The task is to find, among 13 films with (010) faces that contain oxygen, a crystal with an electron affinity of 1.219 eV to within 0.200 eV. Each candidate is calculated in turn with PBEsol in VASP 6.6.1.

The candidates and their band gaps, known from earlier calculations, are listed below.

```json
[
  {"candidate": "MgCd3O4(010)", "crystal structure": "Amm2", "film": "12.9 Å", "band gap (eV)": 0.551},
  {"candidate": "Ba2TaBiO6(010)", "crystal structure": "C2/m", "film": "9.0 Å", "band gap (eV)": 0.829},
  {"candidate": "GaAuO3(010)", "crystal structure": "Cc", "film": "18.8 Å", "band gap (eV)": 1.329},
  {"candidate": "GeSnO4(010)", "crystal structure": "Cmmm", "film": "9.8 Å", "band gap (eV)": 0.938},
  {"candidate": "Mg3Cd2O5(010)", "crystal structure": "Immm", "film": "4.4 Å", "band gap (eV)": 1.666},
  {"candidate": "NbGaO4(010)", "crystal structure": "Cmmm", "film": "13.4 Å", "band gap (eV)": 1.889},
  {"candidate": "CaAl2O4(010)", "crystal structure": "P2_1/m", "film": "9.4 Å", "band gap (eV)": 4.062},
  {"candidate": "In2Ag3BiO6(010)", "crystal structure": "C2/m", "film": "10.2 Å", "band gap (eV)": 1.569},
  {"candidate": "ScIn2Cu3O6(010)", "crystal structure": "C2/m", "film": "14.8 Å", "band gap (eV)": 0.688},
  {"candidate": "Ag2O3(010)", "crystal structure": "Fdd2", "film": "9.6 Å", "band gap (eV)": 0.147},
  {"candidate": "La3YO6(010)", "crystal structure": "Cm", "film": "5.8 Å", "band gap (eV)": 2.618},
  {"candidate": "AlHO2(010)", "crystal structure": "Pnma", "film": "7.1 Å", "band gap (eV)": 3.919},
  {"candidate": "GaBSO2(010)", "crystal structure": "Ima2", "film": "13.5 Å", "band gap (eV)": 1.185}
]
```

Previous results for films with (010) faces that contain oxygen suggest that their electron affinity mostly falls as the band gap rises, being smaller where the band gap is larger. This relation guided which candidates were tried.

1. We begin with GaAuO3(010), which gives 4.999 eV.
2. The result is above the target, so CaAl2O4(010), with a larger band gap of 4.062 eV, is calculated next and gives 1.404 eV.

This is the crystal that was sought, and the search ends here.